# Candidates from crystals that contain arsenic with a required minimum direct gap

Which of 13 crystals that contain arsenic has a minimum direct gap of 0.50 eV, within 0.07 eV? To find out, we calculate the minimum direct gap of one candidate after another with PBE+D3(BJ) in CP2K. These calculations start from structures that had previously been relaxed with PBEsol.

Known values of the mean atomic mass for the candidates are collected in this table.

| candidate | structure | mean atomic mass (u) |
|---|---|---|
| Al2AsP | R3m | 39.96 |
| Al4Sb3As | P-43m | 68.52 |
| Al2AsP | Cc | 39.96 |
| Al4Ga2Sb3As3 | Cm | 69.79 |
| Al2Ga3InAs6 | P31m | 68.96 |
| AlGa2As2P | Pm | 57.87 |
| BAsO4 | I-4 | 24.95 |
| AlGaInAs3 | P3m1 | 72.72 |
| Al4AsP3 | P-43m | 34.47 |
| Al2GaIn2As5 | Cm | 72.79 |
| Mg6AsP3 | R-3m | 31.37 |
| Al4SbAsP2 | R3m | 45.82 |
| Al3AsP2 | Imm2 | 36.30 |

For crystals that contain arsenic, previous results indicate that the minimum direct gap is mostly smaller where the mean atomic mass is higher. This trend is used to choose candidates.

A first calculation, for AlGaInAs3, yields 0.17 eV. That is below the target, so we choose Al4Sb3As, whose mean atomic mass of 68.52 u is lower. It gives 0.94 eV. A straight line through the last two results places the target at a mean atomic mass of about 70.92 u. The closest remaining candidate is Al4Ga2Sb3As3 (69.79 u), which gives 0.40 eV. This is too low, so a crystal with a lower mean atomic mass is next: Al2Ga3InAs6, whose mean atomic mass is 68.96 u. It gives 0.46 eV. Since this is within the tolerance of the target, no further crystals need to be examined.